At what pressure does the volume per atom of CaZrO3 (cubic perovskite) come to 13.81 Å³ (within 0.02 Å³)? To find out, we ran r2SCAN calculations in VASP 6.6.1. Runs can only be done at the following settings: 0, 1.5, 3 and 6 GPa.

We start at 3 GPa and get 13.70 Å³.

Running 1.5 GPa next gives 13.81 Å³. The choice of side comes from the fact that pressure lowers the volume per atom, and the value before it was too low. This falls inside the tolerance, so the search is finished.